At what biaxial strain in the (001) plane does TiNbCu3 (I4mm) reach a volume per atom of 13.744 Å³, within 0.007 Å³? I worked it out with PBEsol calculations in VASP. For this I'm restricted to runs at 0, +0.5, +1 and +1.5 %.

I started at 0 % and got 13.652 Å³.

At this point the value is too low. Since stretching a crystal usually gives it more volume, I moved to +1 %, which gave 13.741 Å³. Since this is within the tolerance, I ended the search here.